Goal: find the pressure at which the lattice parameter a of TiTaCN (R3m) reaches 3.0714 Å, within 0.0010 Å. Calculations with r2SCAN in VASP answer this. We can run at 0, 2, 4 and 6 GPa, nothing in between.

Starting at 0 GPa: 3.0850 Å.

Pressure usually shortens the lattice parameters. With the current value too high, that points to 4 GPa, which gives 3.0720 Å.

Close enough to 3.0714 Å, and the search stops here.